Locating the pressure at which ZrRu (CsCl type) reaches a set lattice parameter a

The aim is to find the pressure at which ZrRu (CsCl type) has a lattice parameter a of 3.259 Å, to within 0.002 Å. Calculations use PBE in CP2K. The setting can take the values 0, 2, 4, 6 and 8 GPa, and runs at intermediate settings are not possible.

At 0 GPa, the first result is 3.280 Å. So far the result is too high. It is known that pressure usually shortens the lattice parameters. This points to 4 GPa as the next setting, which yields 3.258 Å. With this, the target is met and the search is complete. Exactly 3.259 Å would occur at about 3.82 GPa, interpolated between the runs.